Sought is the pressure at which BaSrCd4As4 (P-3m1) has a minimum direct gap of 1.44 eV, within 0.01 eV. Calculations with PBE0@PBE in GPAW are used. The crystal structures were relaxed with r2SCAN before these calculations. The settings available for runs are limited to 0, 0.5, 1 and 2 GPa.

The first run, at 0 GPa, gives 1.40 eV. A result below the target was obtained at the very first setting, which lay at one end of the range. Only one direction was therefore left open, and 1 GPa was run next, giving 1.47 eV. The linear estimate based on the last two runs is 0.57 GPa. Taking the nearest available setting, 0.5 GPa, yields 1.44 eV. Since the target is reached within the tolerance, the search is complete.